## Searching crystals of three elements for a target maximum zone-centre phonon frequency without LO shift

Using VASP at the PBE level, I search 13 crystals of three elements for a maximum zone-centre phonon frequency without LO shift of 616.6 cm⁻¹, with a tolerance of 20.0 cm⁻¹, calculating one candidate at a time.

Earlier calculations give the bulk modulus for each candidate, as summarised below.

| candidate | structure | bulk modulus (GPa) |
|---|---|---|
| ZrWC2 | P-6m2 | 289 |
| Pb5Se4S | Immm | 48 |
| Na2CdSi | F-43m | 33 |
| Al5GaN6 | R3 | 191 |
| TiCo2Hg | Heusler | 170 |
| ScRu3C | Pm-3m | 239 |
| Ga5Sb4As | Imm2 | 47 |
| ZnAl2Se4 | I-4 | 38 |
| ScTaO4 | I-4m2 | 167 |
| MoSi3C4 | P3m1 | 215 |
| CdAl2O4 | spinel | 174 |
| Ga3BiAs2 | I-4m2 | 49 |
| Li4BrCl3 | Cmmm | 30 |

In earlier results for crystals of three elements, candidates with a higher bulk modulus mostly showed a higher maximum zone-centre phonon frequency without LO shift. I choose the next candidate accordingly.

I start with MoSi3C4, whose maximum zone-centre phonon frequency without LO shift comes out as 817.0 cm⁻¹.

The value lies above the target, so I select ScTaO4, with a lower bulk modulus of 167 GPa. I find 660.3 cm⁻¹.

Since the value is too high, the next candidate should have a lower bulk modulus. I take Ga3BiAs2 (49 GPa), which yields 229.8 cm⁻¹.

For a target of 616.6 cm⁻¹, the results so far narrow the expected bulk modulus to the interval from 49 GPa to 167 GPa. None of the untried candidates lies within this interval, and the search therefore ends without a hit. The best result, obtained for ScTaO4, was 660.3 cm⁻¹.